To find a crystal among 13 crystals of space group P3m1 whose maximum zone-centre phonon frequency without LO shift equals 397.4 cm⁻¹ within 30.0 cm⁻¹, we calculated the maximum zone-centre phonon frequency without LO shift candidate by candidate using LDA in VASP. The following table gives, for each candidate, the volume per atom known from earlier calculations.

\begin{tabular}{lr}
\hline
candidate & volume per atom (Å³) \\
\hline
In3SbP2 & 27.61 \\
Mg3ZnS4 & 21.10 \\
TiSi7C8 & 10.50 \\
SiPbC2 & 13.78 \\
GaInP2 & 22.17 \\
ZrMoCN & 10.73 \\
YScO3 & 11.75 \\
CdPbTe2 & 38.22 \\
LuScO3 & 11.21 \\
SiSn & 26.23 \\
CdPbSe2 & 31.74 \\
ZrSi7C8 & 10.84 \\
HfSi7C8 & 10.80 \\
\hline
\end{tabular}

Among crystals of space group P3m1, earlier results indicate that a larger volume per atom is mostly accompanied by a lower maximum zone-centre phonon frequency without LO shift. This relation was used to select the next candidate.

We began with ZrSi7C8, for which the calculation yields 919.8 cm⁻¹.

The value exceeds the target, and we therefore selected In3SbP2, whose volume per atom of 27.61 Å³ is larger. Its calculation gives 315.3 cm⁻¹.

Going by a linear estimate through the last two results, the target lies at a volume per atom near 25.33 Å³. Among the remaining crystals, SiSn is closest with 26.23 Å³, and it gives 350.8 cm⁻¹.

The value falls short of the target, and we therefore selected GaInP2, whose volume per atom of 22.17 Å³ is smaller. Its calculation gives 372.0 cm⁻¹.

The crystal thus meets the target of 397.4 cm⁻¹ within the tolerance and is the one the search was aimed at.